Pressure required for a target mean nearest-neighbour distance of CuS (P4_2/mmc)

Target: a mean nearest-neighbour distance of 2.212 Å for CuS (P4_2/mmc), within 0.009 Å, set by pressure. Runs use PBE in Quantum ESPRESSO. Settings other than 0, 5, 10 and 20 GPa are not available.

The first run, at 0 GPa, gives 2.303 Å.

With the value too high and given that pressure usually brings the atoms closer together, the next run uses 5 GPa. It gives 2.262 Å.

By a straight line through the last two results, the target lies at about 11.1 GPa. Run at the nearest setting, 10 GPa: 2.231 Å.

Moving further in the same direction, a run at 20 GPa gives 2.186 Å.

The search ends without a match. Settings 10 GPa and 20 GPa are neighbours whose results bracket 2.212 Å, yet both fall outside the tolerance. Closest is 10 GPa, at 2.231 Å, and a straight line between the two results meets the target near 14.2 GPa.